The aim is to find, among 11 crystals of three elements, one with a mean nearest-neighbour distance of 2.17 Å ± 0.04 Å. Candidates are calculated one by one with r2SCAN in VASP 6.6.1. The candidates and their known mean atomic mass are listed here.

\begin{tabular}{lr}
\hline
candidate & mean atomic mass (u) \\
\hline
BiSbSe3 (Immm) & 114 \\
ScNbO4 (Cmc2\_1) & 34 \\
TiTaCu6 (Pmm2) & 76 \\
YAlN2 (P4/nmm) & 36 \\
Ca3WO6 (P2\_1/c) & 40 \\
CuAg2Sn (Pmn2\_1) & 99 \\
ZrTi3O8 (P-4m2) & 30 \\
ZrMo3N4 (P-6m2) & 54 \\
TaNbBi2 (Cm) & 173 \\
Fe3TeO6 (R3) & 39 \\
Sr2HgN2 (I4/mmm) & 81 \\
\hline
\end{tabular}

The choice is guided by earlier results for crystals of three elements. In these, the mean nearest-neighbour distance is mostly larger where the mean atomic mass is higher.

First candidate: YAlN2. Result: 1.99 Å. The value is below the target, so we pick a higher mean atomic mass. ZrMo3N4 has 54 u and gives 2.19 Å. This is the crystal sought. The search ends after two runs.